**Searching among crystals that contain fluorine for a crystal with a chosen Young's modulus**

Target for this search: a Young's modulus of 77.9 GPa, within 4.0 GPa, among 12 crystals that contain fluorine. Candidates are calculated in turn with PET-MAD-S 1.6+D3(BJ) in UPET.

Earlier calculations already provide formation energy for all candidates, summarised in this table.

```
candidate	formation energy (eV/atom)
NbInF8 (Amm2)	-3.087
NaYF4 (R-3m)	-4.000
Cs3Cd2PbF9 (P-3m1)	-2.766
NaBiF4 (R-3m)	-2.743
Mg3ZnF8 (Immm)	-3.565
Cs7KF8 (Fm-3m)	-2.920
Ba2SnPbF8 (P4mm)	-3.394
BiAsN2F2 (C2/c)	-0.732
MgZn3F8 (Immm)	-2.934
Ba3SrF8 (Pm-3m)	-4.262
CaF2 (fluorite)	-4.307
SnAs2H22C16Br6F2 (P-1)	-0.277
```

For crystals that contain fluorine, earlier results indicate that Young's modulus mostly falls where formation energy is higher. The search uses this to pick candidates.

Starting with Cs7KF8, the calculation gives 31.7 GPa.

Too low. Next is CaF2, whose formation energy of -4.307 eV/atom is lower, with a result of 83.4 GPa.

Joining the last two results by a straight line gives a formation energy of about -4.159 eV/atom. Ba3SrF8, with -4.262 eV/atom, is nearest among those left and yields 79.0 GPa.

That matches 77.9 GPa closely enough, so the search stops after three runs.